### Search for a target effective hole mass among crystals of space group P2

Calculations with PBE in VASP 6.6.1, made for one candidate at a time, are used to identify which of 13 crystals of space group P2 has an effective hole mass of 2.29 mₑ, within 0.06 mₑ. Each candidate's band gap, from earlier calculations, appears in the table below.

| candidate | band gap (eV) |
|---|---|
| LuTa2AlO8 | 3.622 |
| ZrHf2SiO8 | 3.707 |
| TiSiSe4 | 0.527 |
| ZrHfGe2Se8 | 0.625 |
| ZrHfGe2S8 | 1.195 |
| LaTa2AlO8 | 3.581 |
| HfSiGeSe6 | 0.693 |
| YTaNbAlO8 | 3.375 |
| YSc2AlN4 | 0.665 |
| CdW2SnO8 | 1.498 |
| LaYNb2O8 | 3.384 |
| LaYTa2O8 | 3.946 |
| SiSnSe4 | 0.943 |

For crystals of space group P2, earlier results indicate that the effective hole mass is mostly larger where the band gap is larger. This trend guides the choice.

First in line is LuTa2AlO8. Its calculated effective hole mass is 1.93 mₑ. The value is below the target. Moving to a larger band gap, the search turns to LaYTa2O8 (3.946 eV), which gives 2.30 mₑ. That crystal meets the target of 2.29 mₑ, and the search stops here.